We now use VASP and PBE to find out at what strain along [1-100] under uniaxial stress the volume per atom of CaClF (P6_3/mmc) comes to 18.71 Å³, allowing a tolerance of 0.01 Å³. You cannot pick any setting you like, though. A run can be carried out at -0.75, 0, +0.75 and +1.5 % only.

The first run, at 0 %, gives 18.74 Å³.

So far the value is too high. Since stretching a crystal usually gives it more volume, the next setting to try is −0.75 %, which gives 18.71 Å³. The result is close enough to the target value of 18.71 Å³, so no further runs are needed.